The task is to find, among 11 crystals that contain cobalt, a crystal with a density of states near the Fermi level of 1.1 states/eV per atom, within 0.1 states/eV per atom. The density of states near the Fermi level is computed for one candidate after another, using rVV10 in the unnamed plane-wave code. Earlier calculations provide one number per candidate, the mean nearest-neighbour distance. The table shows them.

```
candidate   structure  mean nearest-neighbour distance (Å)
In3Co2Au3        P3m1                                2.648
Ga2CoS4         P-3m1                                2.312
CoPbH3           Cmcm                                1.497
TaCoTe2Se2      P-6m2                                2.614
CoPd5I2        I4/mmm                                2.751
Al2CoAg        P4/mmm                                2.577
CoSBr            Pmmn                                2.320
CoCuAgSn         Pmmm                                2.691
ZnCoSe2         P-4m2                                2.499
Al2Co       CdI2 type                                2.466
Co2CCl2         P-3m1                                2.194
```

Earlier results for crystals that contain cobalt show a trend. Those with a larger mean nearest-neighbour distance mostly have a higher density of states near the Fermi level. We use this to guide the choice.

1. A first calculation for In3Co2Au3 yields a density of states near the Fermi level of 0.6 states/eV per atom.
2. The result falls short of the target. The next candidate should have a larger mean nearest-neighbour distance. We take CoPd5I2, whose mean nearest-neighbour distance is 2.751 Å, and obtain 1.1 states/eV per atom.

This is within the tolerance. So this crystal is the one we were looking for.